Tuning the phonon-limited resistivity at 300 K of TaC (rock salt) by biaxial strain in the (001) plane

For TaC (rock salt), the biaxial strain in the (001) plane is varied until the phonon-limited resistivity at 300 K comes within 0.1 μΩ cm of 15.0 μΩ cm, with each setting calculated in the unnamed plane-wave code at the PBEsol level. Only the settings -0.5, 0, +0.5 and +1 % are available for runs.

The initial setting is +0.5 %, for which the calculation gives 15.8 μΩ cm.

Because a single run gives no indication of how the setting should be changed to lower the value, a second run is performed at 0 %. The result is 15.0 μΩ cm.

The search therefore ends, the target of 15.0 μΩ cm having been reached within the tolerance after two runs.